**Finding the strain along [100] under uniaxial stress at which Si3Ge3N8 (Imm2) reaches a target mean nearest-neighbour distance**

Using PBE in Quantum ESPRESSO, I look for the strain along [100] under uniaxial stress at which Si3Ge3N8 (Imm2) reaches a mean nearest-neighbour distance of 1.847 Å, within 0.001 Å. I can run calculations only at the following settings: -4.5, -3, -1.5 and 0 %.

At 0 %, the result is 1.870 Å. The value so far is too high. Since stretching a crystal usually moves its atoms apart, I moved to −1.5 %, which gives 1.865 Å. The value moved the right way but stopped short, so I try −4.5 %, further along. It gives 1.847 Å. With 1.847 Å at −4.5 %, the target of 1.847 Å is met, using three runs in all.